**A step-by-step screen of crystals of space group R3m that contain sulfur for a wanted band gap**

Here we search among 13 crystals of space group R3m that contain sulfur for a crystal with a band gap of 1.19 eV, give or take 0.07 eV. Each candidate is calculated separately with PBEsol in FLEUR. The geometry of each crystal was taken from a previous relaxation, which used r2SCAN as its method. The following table lists the candidates together with their mean atomic mass, which is already known.

```
candidate   mean atomic mass (u)
Na3SbSeS3                  45.74
VCu3SeS3                   52.09
GeSnTeS                    87.75
Zn3Hg2TeS4                 85.32
GePbTeS                   109.87
ZnAlAsS                    49.84
Zn3Cd2TeS4                 67.68
Hg5TeSeS3                 130.57
Zn5TeSeS3                  62.97
AuSbS2                     95.71
PtGeTeS                   106.84
ZnAlSbS                    61.55
ZnBeS2                     34.63
```

To choose among the candidates, we rely on earlier results for crystals of space group R3m that contain sulfur. In those, a higher mean atomic mass has mostly been accompanied by a smaller band gap.

We begin with GeSnTeS, whose band gap comes out as 0.40 eV.

This is too low, so we next try a crystal with a lower mean atomic mass: Zn5TeSeS3, whose mean atomic mass is 62.97 u. It gives 0.19 eV.

For Zn5TeSeS3 the rule of thumb fails, since the value moved away from the target. We keep in mind that the mean atomic mass is not all that counts and continue. To bring the value up toward the target, we pick a crystal with a lower mean atomic mass, namely Na3SbSeS3 with 45.74 u. It yields 1.70 eV.

Estimate by straight line: mean atomic mass ≈ 51.56 u. Next VCu3SeS3 (52.09 u): 0.94 eV.

A linear estimate from the last two results gives a mean atomic mass of about 50.00 u. The closest remaining candidate is ZnAlAsS, at 49.84 u. The result is 1.21 eV.

With this result we have found the crystal we were after, and no further calculations are needed. In total, the search for 1.19 eV took five runs.